Search over strain along [1-100] under uniaxial stress for a target minimum direct gap of AlInO3 (R3c)

Calculations with PW91 in VASP 6.6.1 are used to find the strain along [1-100] under uniaxial stress at which the minimum direct gap of AlInO3 (R3c) comes to 2.50 eV, within 0.01 eV. Relaxation of the crystal structures was carried out earlier with PBEsol. For this question, results can be obtained at -1, 0, +1 and +2 % only.

A first run was made at 0 %, giving 2.54 eV. This value is too high, and from a single run the direction of the correction cannot be told, so a second run was made at +1 %. It gave 2.50 eV. This agrees with the target of 2.50 eV within the tolerance. The search is therefore completed, after two runs.